# Finding the biaxial strain in the (0001) plane that gives Cd2TeS (P3m1) a target volume per atom

Runs with PBEsol in CP2K are used to find the biaxial strain in the (0001) plane at which the volume per atom of Cd2TeS (P3m1) equals 30.8 Å³ within 0.1 Å³. Calculations are available only at the following settings: 0, +1.5, +3 and +4.5 %.

The search begins at +4.5 %, with a result of 31.3 Å³. So far the result is too high. It is known that stretching a crystal usually gives it more volume. The search therefore continues with +3 % and obtains 30.8 Å³. This lies within the tolerance of the target, so the search ends after two runs.